Which of 12 films with (010) faces has an ionisation energy of 4.48 eV, within 0.10 eV? We compute the ionisation energy one candidate at a time with PBE in Quantum ESPRESSO. Below are the band gaps of the candidates, as found in earlier calculations.

```
candidate       crystal structure    film  band gap (eV)
PbCO3(010)                   Pnma  10.5 Å          3.444
Y2Cl3(010)                   C2/m   3.8 Å          0.166
PbSO3(010)                 P2_1/m   5.4 Å          3.333
SnPbTeS(010)                   Cm   6.6 Å          0.473
YScInN3(010)                 Imm2   4.7 Å          1.358
Li2ScBiS4(010)               C2/m   3.8 Å          2.868
Al2GaAs2P(010)                 Cm  10.0 Å          0.894
TeO2(010)              P2_12_12_1   7.7 Å          3.015
NbBiO4(010)                  P2/c  17.2 Å          2.431
AlIn3P4(010)                   Cm   8.3 Å          1.468
HfO2(010)                  Pca2_1  10.1 Å          3.559
Pb6Se5S(010)                 C2/m  19.7 Å          0.354
```

The choice is guided by earlier results for films with (010) faces: where the band gap is larger, the ionisation energy is mostly higher.

The search begins with AlIn3P4(010), at 5.39 eV. Above the target, hence SnPbTeS(010) next, whose band gap of 0.473 eV is smaller. Result: 4.45 eV. That matches 4.48 eV within tolerance, and this crystal is the one looked for, found after two runs.